Finding the number of layers that gives Ge2CO2 (I-4m2) the wanted minimum direct gap

We seek the number of layers at which Ge2CO2 (I-4m2) attains a minimum direct gap of 2.081 eV to within 0.010 eV, determining it through r2SCAN+D3(BJ) calculations in GPAW 26.7.0. Calculations are available only at 1, 2, 3 and 5 layers, so the answer has to be drawn from these settings.

A calculation at 1 layer provides the starting value of 2.260 eV. A value that is too high at the very end of the range leaves only the settings on one side to be tried, and the search accordingly moved to 3 layers, where the result was 2.080 eV. This value is within the tolerance of the target, so no further runs were needed, and the search was complete after two runs.